## A search of crystals of three elements by minimum direct gap

Among 13 crystals of three elements, one with a minimum direct gap of 5.459 eV is wanted. Results within 0.200 eV count as a match. The minimum direct gap comes from G0W0@PBE calculations in VASP, done for one candidate after another. These calculations start from structures that had already been relaxed with PBE. For all candidates, the mean atomic mass is already available. The following table lists it.

```
candidate,mean atomic mass (u)
YAlO3 (Cc),32.8
Cd2TeSe (P-4m2),107.8
AlGa2As3 (Imm2),65.2
YGaN2 (Cm),46.7
KNbO3 (cubic perovskite),36.0
Ga2BAs3 (Imm2),62.5
NaNbO3 (R3m),32.8
CaPbF4 (P4/mmm),53.9
CsNbO3 (Amm2),54.8
TaAgO3 (cubic perovskite),67.4
RbBrO3 (R3m),42.7
Ga2HgS4 (P-42m),66.9
La2Se2S (P-6m2),93.6
```

Earlier results for crystals of three elements show a trend. Those with a higher mean atomic mass mostly have a smaller minimum direct gap. We use this to guide the choice.

The first crystal to be calculated is Ga2HgS4. It gives 1.973 eV. The value lies below the target. A crystal with a lower mean atomic mass is therefore next. This is YAlO3, at 32.8 u. The result is 5.546 eV. The result lies within the tolerance. This crystal is the answer, found after two runs.